The question is at which biaxial strain in the (0001) plane the density of GeSb2Te2S2 (R3m) reaches 5.233 g/cm³, to within 0.007 g/cm³. Calculations with the unnamed plane-wave code at the rVV10 level are used to answer it. Calculations are, however, available only at 0, +1, +2 and +3 %, so the answer must be drawn from these settings alone.

Starting at 0 %, one obtains 5.328 g/cm³.

It is known that stretching a crystal usually lowers its density. As the result obtained so far is too high, the search moves accordingly to +2 %, where the value is 5.235 g/cm³.

This falls within the tolerance, and the search concludes after two runs.